For ZrTiW2Si4 (Pmm2), the density depends on the pressure. We look for the setting that gives 8.58 g/cm³, within 0.04 g/cm³, using PET-OMat-S in UPET 0.3.1. Only a fixed set of settings can be run: 0, 4, 8 and 16 GPa.

At 0 GPa, the starting point, the value comes out as 8.13 g/cm³. Here the result is too low. Since pressure raises the density, we can tell where to look rather than guess. The next run uses 4 GPa, and it yields 8.35 g/cm³. A linear estimate from the last two runs puts the target at about 8.2 GPa. The closest setting we can use is 8 GPa, and it gives 8.56 g/cm³. We are now within the tolerance, and the search is complete.

Here are all the runs from this text, set out in order. The first row is the first run made.

```
pressure (GPa)  density (g/cm³)
0                          8.13
4                          8.35
8                          8.56
```